Which of 11 crystals of space group R3m that contain tellurium has a minimum optical phonon frequency of 20 cm⁻¹, within 1 cm⁻¹, is determined with PBEsol in the unnamed code, the minimum optical phonon frequency being calculated for one candidate at a time.

The bulk modulus of each candidate is known from earlier calculations and is listed below.

```
candidate	bulk modulus (GPa)
Zn5Te4Se	52.4
Mg2Cd2TeSe3	46.0
Mg2Hg2TeSe3	45.3
Mg2Zn2TeSe3	50.2
Mg2ZnCd2Te5	40.2
ZnTe	50.1
Zn4CdTeSe4	57.3
Zn5Te2Se3	57.6
CdTe	41.2
Zn2Cd3Te5	43.9
MgPb3Te2Se2	50.4
```

Earlier results for crystals of space group R3m that contain tellurium indicate that a higher bulk modulus mostly comes with a higher minimum optical phonon frequency, and the candidates are chosen with this in mind.

As the first candidate, MgPb3Te2Se2 is calculated, and its minimum optical phonon frequency comes out as 39 cm⁻¹.

The value lies above the target. The next candidate, Mg2ZnCd2Te5, has a lower bulk modulus (40.2 GPa) and yields 20 cm⁻¹.

This crystal is therefore the one sought, and the search is ended.